Determination of the pressure at which In2PTe (Imma) attains a target density

The aim was to find the pressure for which the density of In2PTe (Imma) equals 6.581 g/cm³ to within 0.050 g/cm³. To this end, PBE+D3(BJ) calculations were run with VASP. For this search, computations are limited to the settings 0, 2, 4, 6 and 8 GPa.

Initially, 0 GPa was used, and 6.226 g/cm³ was obtained.

A value that is too low has been obtained up to this point. Since pressure raises the density, the setting 2 GPa is selected next, and the result is 6.556 g/cm³. The value of 6.556 g/cm³ at 2 GPa satisfies the target. The search was ended after two runs.